The target was a density of 5.85 g/cm³ for Ba3ZrTi2O9 (Amm2), within 0.02 g/cm³, reached by varying the biaxial strain in the (100) plane. The calculations used PET-MAD-S 1.6+D3(BJ) in UPET. Runs were possible only at 0, +1, +2 and +3 %.

Run 1 was made at 0 % and gave 6.04 g/cm³. The value so far was too high. Since stretching a crystal usually lowers its density, the next run used +1 %, which gave 5.96 g/cm³.

From a straight line through the last two points, the target lay at about +2.4 %. A run at the nearest available setting, +2 %, returned 5.88 g/cm³. The direction was right, the step too small. The next run, at +3 %, gave 5.80 g/cm³. The search ended without a match. Neighbouring settings +2 % and +3 % bracketed 5.85 g/cm³, yet both missed the tolerance. +2 % came nearest with 5.88 g/cm³, and a straight line between the two results crossed the target near +2.4 %.